### Matching a set strain normal to the plane for Co2NiSi6 (I4/mmm) by varying the biaxial strain in the (001) plane

At which biaxial strain in the (001) plane does the strain normal to the plane of Co2NiSi6 (I4/mmm) come to -2.565 %, within 0.300 %? Calculations with PBE, run in SIESTA, are used to find out. The settings open to calculation are limited to -2.4, -1.2, +1.2 and +2.4 %.

The initial calculation, at +1.2 %, returns -1.342 %. At this stage the result is too high. It is known that a crystal that is stretched in a plane usually gets thinner across it, so the search moved to +2.4 %, which gave -2.604 %. As this is within the tolerance around the target, the search ends. An interpolation between the runs puts the point of exactly -2.565 % at roughly +2.36 %.